We seek the thickness of a film with (100) faces at which the band gap of SrAlGaSe4 (P4/nbm) comes to 2.50 eV, within 0.02 eV. Each run is a calculation with r2SCAN+D3(BJ)-ATM in the unnamed code. Calculations can be run only at the settings 3.8, 7.7, 11.5 and 15.3 Å.

A first calculation at 7.7 Å gives 2.90 eV. With the value above the target, a probe at 15.3 Å follows. It returns 2.50 eV. The tolerance is satisfied. The search therefore ends.